Screening crystals of space group P2/m for a target density

There are 14 crystals of space group P2/m. We need one with a density of 6.76 g/cm³ within 0.30 g/cm³. Each candidate is run separately with PBE in VASP 6.6.1.

The mean atomic mass of each candidate is already known:

| candidate | mean atomic mass (u) |
|---|---|
| Sc4Fe3CoRh4 | 68 |
| HfGe3O8 | 44 |
| AlNiCu2 | 53 |
| MnCo3 | 58 |
| ZrHf2TiN4 | 69 |
| BaSrSb4O12 | 50 |
| NiMo | 77 |
| GeSnSb4Te8 | 121 |
| Mn2CoNi | 57 |
| Li6BrF5 | 18 |
| Al5Cu | 33 |
| MnFe2CoPt2 | 103 |
| Ti3Al2Ga | 45 |
| ZrHf2NbN4 | 75 |

Earlier results on crystals of space group P2/m are used here. In that group, the density is mostly higher where the mean atomic mass is higher. First candidate: Al5Cu. Its density is 3.51 g/cm³. Too low, so we look for a higher mean atomic mass. Sc4Fe3CoRh4 has 68 u. It gives 7.34 g/cm³. Linear estimate from the last two results: mean atomic mass near 63 u. Closest remaining candidate: MnCo3, at 58 u. Result: 8.37 g/cm³. The result for MnCo3 moved away from the target, against the rule of thumb. The mean atomic mass does not decide alone. The search continues. Since the value exceeds the target, the next candidate should have a lower mean atomic mass. The calculation for HfGe3O8, whose mean atomic mass is 44 u, gives 6.92 g/cm³. This crystal fits the target 6.76 g/cm³. The search ends here, after four runs.